At which pressure does the mean nearest-neighbour distance of LiO (P6_3/mmc) reach 1.7632 Å, within 0.0010 Å? We answer this with calculations using PET-MAD-S 1.6+D3(BJ) in UPET. Runs are available at 0, 1.5, 3, 4.5 and 6 GPa and at no other settings.

Starting at 0 GPa, the calculation returns 1.7704 Å.

A value that is too high can be corrected with some basic physics: pressure usually brings the atoms closer together. So we move to 1.5 GPa. This gives 1.7633 Å.

That is within the tolerance, and no further runs are needed.